We calculate the substitution energy of 13 point defects in crystals that contain nitrogen with MACE-MPA-0 in MACE 0.3.16, one candidate at a time, until one comes within 0.300 eV of 5.683 eV. From earlier calculations, the change in volume per atom of every candidate is already known:

```
candidate,crystal structure,defect,change in volume (%)
Al5GaAs2N4,P3m1,"O-doped, cell of 48 atoms",0.71
CN,Pnnm,"Se-doped, cell of 64 atoms",2.83
Ca4GeN4,P2_1/c,"Al-doped, cell of 36 atoms",0.10
MnCN2,R-3m,"P-doped, cell of 32 atoms",2.81
NbMoCN,P3m1,"Hf-doped, cell of 36 atoms",0.89
ZrHf2Ti2N5,R3m,"Ta-doped, cell of 40 atoms",-0.69
Si3N4,P6_3/m,"Sb-doped, cell of 28 atoms",3.84
YScAl2N4,P2/m,"Mg-doped, cell of 32 atoms",-0.18
TaNbN,P4/nmm,"O-doped, cell of 24 atoms",0.32
ScGaN2,R-3m,"C-doped, cell of 28 atoms",0.86
KNa2BN2,I4/mmm,"Cu-doped, cell of 30 atoms",0.71
Ga2InN3,P3m1,"Hg-doped, cell of 24 atoms",0.89
Ta3NbN4,Pmm2,"Zr-doped, cell of 32 atoms",0.75
```

Among point defects in crystals that contain nitrogen, a larger change in volume per atom has mostly gone with a higher substitution energy in earlier results, and the search uses this to choose candidates.

First up is Al-doped Ca4GeN4. The calculation gives a substitution energy of -1.230 eV.

Since we fell short, the next choice is Se-doped CN, with a larger change in volume per atom of 2.83 %. Its result is 5.866 eV.

This is the crystal we were looking for, and the search ends here.